A series of GFN1-xTB calculations with tblite 0.8.0 was used to identify the biaxial strain in its plane at which the mean nearest-neighbour distance of PtS2 (single layer) comes to 2.434 Å, within 0.001 Å. Calculations are available only at the following settings: 0, +1, +2 and +4 %.

We began at +4 %, which yields 2.447 Å. It is known that stretching a crystal usually moves its atoms apart. As the value so far was too high, the search moved to +1 %, where the result was 2.428 Å. The straight line through the last two points meets the target at roughly +1.9 %. We therefore ran +2 %, the nearest available setting, and obtained 2.434 Å. With 2.434 Å at +2 %, the target of 2.434 Å is reached after three runs.